Selecting from crystals of the Cu3Au type that contain nickel by transverse speed of sound

Our target is a transverse speed of sound of 2.68 km/s, with a tolerance of 0.07 km/s, somewhere among 11 crystals of the Cu3Au type that contain nickel. We calculate the candidates one by one with r2SCAN in VASP 6.6.1. The table below lists the mean nearest-neighbour distance of every candidate, as known from earlier calculations.

```
candidate  mean nearest-neighbour distance (Å)
Ni3Pt                                     2.56
TiNi3                                     2.53
ScNi3                                     2.60
NiAu3                                     2.82
MnNi3                                     2.51
Co3Ni                                     2.47
AlNi3                                     2.49
NiAg3                                     2.80
Ni3Si                                     2.45
NiCu3                                     2.51
YNi3                                      2.71
```

For crystals of the Cu3Au type that contain nickel, earlier results suggest that the transverse speed of sound is mostly lower when the mean nearest-neighbour distance is larger. The choice of candidates follows this trend. We start with Co3Ni, which gives 3.15 km/s. The result is above the target. We move to a crystal with a larger mean nearest-neighbour distance, TiNi3 at 2.53 Å, and obtain 3.61 km/s. With TiNi3, the value moved away from the target instead of toward it. The mean nearest-neighbour distance alone does not decide the outcome, and we continue. Since the value is too high, we pick ScNi3, whose mean nearest-neighbour distance is larger at 2.60 Å. The calculation gives 3.26 km/s. The linear estimate from the last two results is a mean nearest-neighbour distance of about 2.72 Å. We take YNi3, the nearest candidate left with 2.71 Å, and obtain 2.68 km/s. This crystal therefore meets the target of 2.68 km/s, and the search is complete after four runs.